NbAl4Ag2Mo (Pmm2): biaxial strain in the (100) plane required for a given volume per atom

For NbAl4Ag2Mo (Pmm2), the biaxial strain in the (100) plane giving a volume per atom of 15.848 Å³, to within 0.020 Å³, was sought through a series of calculations with PET-MAD-S 1.6 in UPET. The runs were restricted to the following settings: -2.4, -1.6, -0.8 and 0 %.

At 0 %, the starting point, the result was 15.996 Å³. -1.6 % was tried next and gave 15.706 Å³. It had been chosen because the value was too high and because stretching a crystal usually gives it more volume. A linear estimate from the last two runs gave about -0.82 %, and the calculation was therefore made at -0.8 %, the nearest setting, yielding 15.857 Å³. With this value inside the tolerance, the search was complete after three runs.